How to pick, from crystals of space group I-42d, a crystal with a given lattice parameter a

This search asks which of 9 crystals of space group I-42d reaches a lattice parameter a of 5.578 Å, with a tolerance of 0.030 Å. The calculations use Stillinger-Weber in LAMMPS 22 Jul 2025 and treat the candidates one by one. The following table lists the candidates together with their mean atomic mass, which is already known.

```
candidate  mean atomic mass (u)
Cd2TeSe                  107.85
Cd2SeS                    83.96
CdZnS2                    60.48
ZnCdSe2                   83.93
HgZnTe2                  130.29
Zn2TeSe                   84.33
ZnCdTe2                  108.25
Zn2SeS                    60.45
Cd2TeS                    96.12
```

For crystals of space group I-42d, earlier results suggest that a higher mean atomic mass usually goes together with a larger lattice parameter a. This gives us a useful hint about which candidate to try next.

The first candidate is Zn2TeSe, and the calculation gives a lattice parameter a of 5.909 Å. Since the result is too high, the next candidate should have a lower mean atomic mass. CdZnS2, at 60.48 u, gives 5.592 Å. This crystal therefore meets the target of 5.578 Å within the tolerance, and the search stops after two runs.